**Selecting a crystal from crystals that contain tungsten by its formation energy**

The task is to find, among 11 crystals that contain tungsten, one with a formation energy of 0.4995 eV/atom to within 0.1000 eV/atom. I run WC in Quantum ESPRESSO 7.5 for one candidate after another. For every candidate, the mean atomic mass is known in advance and given below.

```
candidate  structure  mean atomic mass (u)
TaWSiC          P3m1                101.22
WAs         wurtzite                129.38
AlFe2W       Heusler                 80.63
ZrWSi           P3m1                101.05
ZrWN            P3m1                 96.36
WO3           P4/nmm                 57.96
WP          wurtzite                107.41
WN          wurtzite                 98.92
Na2WO4        spinel                 41.97
WSi2          I4/mmm                 80.00
WSi2        fluorite                 80.00
```

Among crystals that contain tungsten, a higher mean atomic mass has mostly gone with a higher formation energy in earlier results, and this guides my choice.

The first candidate is AlFe2W, with a formation energy of -0.2238 eV/atom. Since this falls short, the next candidate should have a higher mean atomic mass. I choose WN, at 98.92 u, and get -0.2138 eV/atom. Too low, so I move to a higher mean atomic mass and pick WP (107.41 u). The result is 0.0727 eV/atom. A straight line through the last two results puts the target at a mean atomic mass of about 120.06 u. Of the candidates left, WAs comes nearest, with 129.38 u, and it gives 0.4323 eV/atom. That matches the target of 0.4995 eV/atom within the tolerance, and I stop after four runs.